Calculations at the PET-OMAD-S level in UPET are used here to find at which strain along [001] under uniaxial stress the mean nearest-neighbour distance of WMoSi3Ge (Amm2) equals 2.5939 Å, within 0.0020 Å. At present, the calculations can be carried out at -2.25, -1.5, -0.75 and 0 % only.

At 0 %, the first result is 2.6035 Å.

Our value at this stage is too high, and stretching a crystal usually moves its atoms apart. The next setting is therefore −1.5 %, with a result of 2.5747 Å.

Following a linear estimate from the last two results, the target lies near −0.50 %, so the next run is at −0.75 %. It gives 2.5931 Å.

That is close enough to 2.5939 Å, and the search stops after three runs.

In the table that follows, each run described so far is listed in the order in which it was made.

| strain (%) | mean nearest-neighbour distance (Å) |
|---|---|
| 0 | 2.6035 |
| −1.5 | 2.5747 |
| −0.75 | 2.5931 |